## A target minimum direct gap among crystals that contain titanium

The search covers 12 crystals that contain titanium and stops at one whose minimum direct gap is 0.66 eV, within 0.07 eV. Calculations use r2SCAN in VASP 6.6.1, one candidate per run.

The table below collects the formation energy of all candidates, as obtained in earlier calculations.

```
candidate	formation energy (eV/atom)
ZrTi3O8 (Pmmm)	-3.4114
BaTiAl2O6 (P4/mmm)	-2.8680
BaSrTi2O6 (Cm)	-3.4740
KLaTi2O6 (Pmm2)	-3.3827
TiS2 (Pbcn)	-1.4093
KYTi2O6 (P4/mmm)	-3.3225
BaNaTiNbO6 (F-43m)	-3.1031
Ba3Hf2TiO9 (P4/mmm)	-3.6446
TiAlAu (half-Heusler)	-0.5260
Ti2SnPb3O9 (Cm)	-2.2525
BaSrHfTiO6 (P4/mmm)	-3.5915
La2TiSnO6 (R-3)	-3.0640
```

In crystals that contain titanium, the minimum direct gap is mostly smaller when the formation energy is higher, as earlier results show. The search uses this trend to pick candidates. For KLaTi2O6, the first candidate, the result is 2.45 eV. With the value too high, TiS2 follows, with a higher formation energy of −1.4093 eV/atom. It yields 0.63 eV. That is within the tolerance, which ends the search with this crystal.